The following question is considered: at which share of Zr replaced by Ta is a volume per atom of 16.6 Å³ obtained for Zr6NiGe2 (P-62m), within 0.1 Å³? It is answered by calculations with PBEsol in VASP. The settings open to calculation are restricted to 0, 33.3, 50, 83.3 and 100 %.

The first run, at 33.3 %, gives 18.0 Å³. The value obtained is too high. To establish which way to go, a further run is carried out at 50 %, which yields 17.5 Å³.

From a straight line through the two most recent results, the target is expected at about 80 %. At 83.3 %, the closest setting available, 16.6 Å³ is obtained. Since this falls within the tolerance, the search is complete, three runs having been made.